### Which of the crystals that contain thallium comes closest to the target effective electron mass

Which of 13 crystals that contain thallium has an effective electron mass of 0.372 mₑ, within 0.030 mₑ? To answer this, we calculated the effective electron mass of the candidates one at a time, with r2SCAN in VASP 6.6.1. All calculations start from structures that had previously been relaxed with PBE.

As a starting point, the band gap of each candidate, obtained in earlier calculations, is given in the table below.

| candidate | band gap (eV) |
|---|---|
| GaInTl2Se4 (I-42m) | 1.037 |
| Tl3SeS2N (Cm) | 0.432 |
| AlTlH4 (C2/c) | 1.522 |
| LuTlSeS (R3m) | 1.423 |
| NbTl3Se4 (I-43m) | 2.367 |
| TaNbTl6Se8 (P-43m) | 2.402 |
| GaTlSe2 (I4/mcm) | 0.914 |
| Tl3S3N (R3m) | 0.413 |
| Tl3Se2SN (Cm) | 0.455 |
| YTlSeS (R3m) | 1.676 |
| AlTlH4 (P4/mmm) | 0.411 |
| LaTlSeS (R3m) | 2.242 |
| InTlSe2 (I4/mcm) | 1.109 |

For crystals that contain thallium, previous results indicate that the effective electron mass tends to be larger where the band gap is larger, and the choice of the next candidate followed this trend.

We began with GaInTl2Se4 and obtained an effective electron mass of 0.412 mₑ.

With the value above the target, we moved to GaTlSe2, whose band gap of 0.914 eV is smaller, and found 0.368 mₑ.

This is the crystal that was sought, so the search ended here after two runs.